Adjusting share of Si replaced by Ge to reach a target volume per atom for Si2Sn (C2/m)

This search looks for the share of Si replaced by Ge at which the volume per atom of Si2Sn (C2/m) equals 25.460 Å³ within 0.100 Å³. Each run is an r2SCAN calculation in the unnamed code. Runs are possible at 0, 25, 50, 75 and 100 %, and at no settings outside this list.

At 100 %, the first calculation yields 26.692 Å³. Because the first run, at the end of the range, gave a value that was too high, I could only move in one direction. I chose 50 % and obtained 25.473 Å³. That is within the tolerance, so the search stops here.